HgSe (zinc blende): finding the biaxial strain in the (111) plane that gives the wanted in-plane stress

Here we look for a biaxial strain in the (111) plane that brings the in-plane stress of HgSe (zinc blende) to -1.06 GPa. The tolerance is 0.20 GPa. The runs use r2SCAN in the unnamed plane-wave code. Keep the available settings in mind. They are -2.4, -1.2, +1.2 and +2.4 %, and nothing in between.

At -2.4 %, the first run gives -1.91 GPa.

The last value was too low. Since more stretching needs more tensile stress, the right move is toward -1.2 %. The result there is -0.96 GPa.

That falls within the tolerance. We are done after two runs.

For exactly -1.06 GPa, we would need about -1.33 %, by interpolation between the runs.